Mean nearest-neighbour distance of CdS (wurtzite) as a function of strain along [1-100] under uniaxial stress

HSE06 calculations with the unnamed plane-wave code locate the strain along [1-100] under uniaxial stress giving CdS (wurtzite) a mean nearest-neighbour distance of 2.5378 Å (tolerance 0.0005 Å). The accessible settings are restricted to -2.25, -1.5, -0.75 and 0 %.

The run at 0 % returns 2.5474 Å. The current value is too high, and stretching a crystal usually moves its atoms apart. The search therefore moves to -0.75 %, with 2.5439 Å. Linear estimation puts the target at about -2.06 %. The nearest setting available is -2.25 %, giving 2.5375 Å. This is within tolerance of the target, and no further runs are needed.